The aim is to identify, among 10 point defects in crystals that contain niobium, one whose defect formation energy equals 0.832 eV within 0.100 eV. Each candidate is calculated separately in UPET 0.3.1 using PET-MAD-S 1.6. The table below shows the maximum shift of a host atom of each candidate, as obtained in earlier calculations.

| candidate | crystal structure | defect | max. shift of a host atom (Å) |
|---|---|---|---|
| TaNb7N8 | Fmm2 | Nb vacancy (site 1 of 4), cell of 31 atoms | 0.12 |
| BaNbO3 | cubic perovskite | Ba vacancy, cell of 39 atoms | 0.05 |
| NbGe2 | P6_222 | Ge-on-Nb antisite, cell of 27 atoms | 0.32 |
| Nb3Ru | P4/mmm | Nb vacancy (next to 4 Nb and 4 Ru), cell of 31 atoms | 0.07 |
| Ti5Nb | P6/mmm | Nb-on-Ti antisite (14-fold site), cell of 36 atoms | 0.01 |
| ZrTa2Nb3N6 | Cm | Zr-on-Ta antisite (site 1 of 2), cell of 36 atoms | 0.06 |
| Nb3Bi | Pm-3n | Bi vacancy, cell of 31 atoms | 0.08 |
| TaNbN2 | Pm | Ta vacancy (site 3 of 3), cell of 23 atoms | 0.16 |
| TaNbAl6 | C2/m | Al vacancy (next to 8 Al, 3 Nb and 1 Ta), cell of 23 atoms | 0.09 |
| ZrNbC2 | R-3m | Nb-on-Zr antisite, cell of 28 atoms | 0.04 |

For point defects in crystals that contain niobium, previous results show a tendency for the defect formation energy to be higher where the maximum shift of a host atom is larger. This is used to guide the search.

1. The first candidate is the Al vacancy in TaNbAl6, whose defect formation energy comes out as 2.267 eV.
2. That is too high, so the next candidate has a smaller maximum shift of a host atom: the Nb-on-Zr antisite in ZrNbC2, at 0.04 Å. It gives 0.863 eV.

The target is reached for the Nb-on-Zr antisite in ZrNbC2, at 0.863 eV, after two runs in total.